Runs with PET-MAD-S 1.6 in UPET 0.3.1 were made to find the biaxial strain in the (110) plane at which MgZnO2 (P4/mmm) had a volume per atom of 9.66 Å³, within 0.02 Å³. Runs were possible only at the following settings: 0, +0.8, +1.6 and +2.4 %.

Starting at +2.4 %, the calculated value was 9.79 Å³. The current value was too high, and stretching a crystal usually gives it more volume. Accordingly, +0.8 % was chosen as the next setting. Its run gave 9.61 Å³. A linear estimate from the last two runs put the target at about +1.24 %, so the next run was made at the nearest available setting, +1.6 %. It gave 9.70 Å³. The search ended without a setting that met the tolerance. The target of 9.66 Å³ lay between the results for the neighbouring settings +0.8 % and +1.6 %, but neither was close enough. The closer of the two was +1.6 %, with 9.70 Å³. A straight line between the two results reached the target at about +1.24 %.